Screening crystals of space group I-4 for a target minimum direct gap

Using VASP with r2SCAN, we screen 11 crystals of space group I-4 one by one for a minimum direct gap of 4.6 eV within 0.1 eV. All crystal structures had been relaxed with PBE prior to these calculations. Known values of mean atomic mass for all candidates are given below.

| candidate | mean atomic mass (u) |
|---|---|
| Mg2SiSnN4 | 31 |
| Hf2VAlO8 | 47 |
| Zr2SiGeO8 | 34 |
| SiCO4 | 17 |
| ZrHfGeSnO8 | 49 |
| SrZrHfPbO6 | 66 |
| Si5GeN8 | 23 |
| LiYZrHfO6 | 46 |
| Ga2CdS4 | 54 |
| ZrHfTi2O8 | 41 |
| InAgW2O8 | 60 |

The choice is guided by earlier results for crystals of space group I-4: those with a higher mean atomic mass mostly have a smaller minimum direct gap. For ZrHfGeSnO8, the first candidate, the minimum direct gap is 4.0 eV. Too low. A lower mean atomic mass is needed, so ZrHfTi2O8 (mean atomic mass 41 u) is calculated, giving 3.7 eV. ZrHfTi2O8 departs from the expected trend, moving away from the target. Factors beyond the mean atomic mass matter, and the search continues. To raise the result, the next candidate has a lower mean atomic mass: Zr2SiGeO8 at 34 u, yielding 4.7 eV. The search stops here: this is the crystal sought.